For Li (bcc), the share of Li replaced by Na is varied until the volume per atom comes to 32.120 Å³ within 0.800 Å³, with each run calculated by PBEsol in Quantum ESPRESSO. We can run the calculations at 0, 25, 75 and 100 %, and at no other settings.

At 25 %, the first result is 24.342 Å³. Since the value is too low and a single run gives no direction, 0 % is tried next, with a result of 20.259 Å³. The linear estimate through the last two points is about 73 %. At 75 %, the nearest setting available, the result is 32.313 Å³. Here the result falls within the tolerance around the target 32.120 Å³, and the search ends.